For CaLaAlO4 (I4mm), the biaxial strain in the (110) plane is sought at which the density equals 4.985 g/cm³ within a tolerance of 0.010 g/cm³. The calculations are done with PBE in VASP. Runs are possible at 0, +1, +2 and +3 %, and at no intermediate or other setting.

The first run, at +1 %, gives 5.125 g/cm³. The result so far is too high, and since stretching a crystal usually lowers its density, the setting +2 % is the appropriate next step. It gives 5.058 g/cm³. A straight line through the last two runs reaches the target at about +3.1 %. The nearest available setting is +3 %, which gives 4.990 g/cm³. The result agrees with the target of 4.985 g/cm³ within the tolerance, so the search is complete after three runs.

The runs described above are listed in the table below, in the order in which they were carried out.

| strain (%) | density (g/cm³) |
|---|---|
| 1 | 5.125 |
| 2 | 5.058 |
| 3 | 4.990 |